Using PBE in VASP, we went through 17 crystals of space group Cm that contain silicon one candidate at a time, looking for one with a density of 5.8 g/cm³, within 0.2 g/cm³. Below, the candidates are listed together with their known mean atomic mass.

```
candidate    mean atomic mass (u)
LiSi2C2                        17
Si5As3                         46
Si4N                           25
Si2B3                          18
Si7Ge                          34
RbZr2Si3                       59
Ta2Si2Ge                       98
Si13C3                         25
SiP5                           30
SiC7                           14
SiB6                           13
Ni4Si3                         46
Si3Bi2TeSe2                    98
TaSi5                          54
Si5N                           26
NbSiN3                         33
Ti7Si16                        34
```

In earlier results for crystals of space group Cm that contain silicon, candidates with a higher mean atomic mass mostly also had a higher density, so we let the mean atomic mass steer the search.

First in line is Si2B3. Its density is 2.8 g/cm³. This is too low, so we turn to a crystal with a higher mean atomic mass: TaSi5, whose mean atomic mass is 54 u. It gives 5.9 g/cm³. The result falls within the tolerance, so this is the crystal the search was after.